For Zn4TeSe3 (Cm), the share of Zn replaced by Mg giving a band gap of 2.639 eV within 0.020 eV is searched for, using HSE06@PBE as implemented in GPAW. The crystal structures had previously been relaxed with LDA. The settings considered here are restricted to 0, 37.5, 62.5, 75 and 100 %.

A first calculation at 37.5 % gives 2.227 eV. This value is too low, and a single run does not show in which direction to proceed, so a second run is made at 75 %. It gives 2.706 eV. The target lies between the results at 37.5 % and 75 %, so 62.5 % is tried next, giving 2.591 eV. None of the available settings reproduces 2.639 eV within the tolerance. It lies between the values for the adjacent settings 62.5 % and 75 %, of which 62.5 % is the closer, with 2.591 eV. A straight line through both results reaches the target at approximately 68 %.